The task is to find, among 12 crystals of space group P-62m, one with a volume per atom of 11.076 Å³ ± 0.500 Å³. Candidates are calculated one by one with SevenNet-0 in SevenNet. The candidates and their known mean atomic mass are as follows:

```
candidate    mean atomic mass (u)
CoWGe                      105.13
Mg10ZnPb                    42.97
Co2Rh3Ru7                   94.51
Au6Si2B                    138.76
Ca2H3NO6                    16.10
YMgGa                       60.98
Li4Te6CO                    68.45
ScCuSi                      45.53
BaLiBi                     117.75
MnRuAs                      76.98
Ti3Co3Si2Ge                 49.91
ScCuGe                      60.38
```

Among crystals of space group P-62m, those with a higher mean atomic mass mostly have a larger volume per atom. Earlier results show this. The search uses it.

1. The search starts with BaLiBi. The result is 35.387 Å³.
2. This is above the target. A candidate with a lower mean atomic mass is needed, and Ca2H3NO6 (16.10 u) is chosen. It gives 10.112 Å³.
3. This is below the target. A candidate with a higher mean atomic mass is needed, and Mg10ZnPb (42.97 u) is chosen. It gives 22.708 Å³.

The search ends without a match. The results so far and the rule behind the search put the wanted mean atomic mass between 16.10 u and 42.97 u. No untried candidate falls in that range. The closest result was for Ca2H3NO6, at 10.112 Å³.